**Tuning the lattice parameter b of ZnSe (wurtzite) through the share of Zn replaced by Mg**

The question was at which share of Zn replaced by Mg the lattice parameter b of ZnSe (wurtzite) reached 7.102 Å, within 0.020 Å. We answered it with PBE calculations in GPAW. The answer had to come from runs at 0, 25, 50, 75 and 100 %. Those were the only settings allowed.

We started at 75 %. The result was 7.278 Å. The value lay above the target. One run could not tell us which way to move. At 25 %, we got 7.095 Å. The target was 7.102 Å, and this result fell within the tolerance. The search ended. By interpolation, exactly 7.102 Å corresponded to about 26.9 %.